### Matching a desired band gap within a set of crystals that contain aluminium

This section shows how to search a set of 15 crystals that contain aluminium for a band gap of 5.49 eV, within 0.20 eV. The band gap of each candidate is calculated in turn with HSE06@PBE in GPAW 26.7.0. These calculations start from crystal structures that had been relaxed with PBEsol. Before we begin, we collect the known values of mean atomic mass for all candidates in a table.

```
candidate                mean atomic mass (u)
AlGa3InN5 (P2/m)                        42.10
AlInS3 (C2/m)                           47.60
Al8SbAs7 (Pm)                           53.88
Li2AlGaO4 (C2/m)                        21.82
AlGa3P4 (P3m1)                          45.01
AlGa2SbP2 (Cm)                          58.36
AlGaIn2S5O (Cm)                         50.26
Al4Ga3InN8 (Pm)                         34.00
Al2GaAs3 (Imm2)                         58.08
Al2SiO5 (Pnma)                          20.26
AlInO3 (P6_3/mmc)                       37.96
Al3InAs2P2 (I2_12_12_1)                 50.94
MgZnAlGa3O8 (R3m)                       32.42
LiAlO2 (P4_12_12)                       16.48
Mg2AlTlCl8 (Cmmm)                       46.96
```

To choose among the candidates, we can draw on earlier results for crystals that contain aluminium. In these, crystals with a higher mean atomic mass mostly have a smaller band gap. To begin with, we calculate Al4Ga3InN8 and find a band gap of 3.45 eV. The result falls short of the target. Following the rule of thumb, we move to a lower mean atomic mass and calculate Li2AlGaO4, whose mean atomic mass is 21.82 u. The result is 6.58 eV. The result exceeds the target. Following the rule of thumb, we move to a higher mean atomic mass and calculate MgZnAlGa3O8, whose mean atomic mass is 32.42 u. The result is 4.96 eV. After three runs, the search can be brought to a close. The results so far, read together with the guiding rule, place the mean atomic mass of the wanted crystal between 21.82 u and 32.42 u. None of the candidates not yet tried lies in this interval. The nearest value obtained was that of MgZnAlGa3O8, at 4.96 eV.